### Adjusting the biaxial strain in the (0001) plane to give ZrTiMn2O6 (R3) a chosen band gap

Here I looked for the biaxial strain in the (0001) plane that gives ZrTiMn2O6 (R3) a band gap of 0.99 eV, allowing a deviation of 0.01 eV. All runs used LDA in VASP. Since the calculations can only be done at -1.5, -0.75, 0, +0.75 and +1.5 %, the question really comes down to which of these settings gets closest.

I started at −1.5 %, which gives 0.87 eV. Starting at an extreme setting has a useful consequence here: the value was too low, so every remaining candidate lies on the same side. The next run used 0 % and returned 0.95 eV. From the last two runs, a linear estimate gives about +0.75 %. Taking the nearest available setting, +0.75 %, the result is 0.99 eV. This is close enough to the target of 0.99 eV, and the search ends after three runs.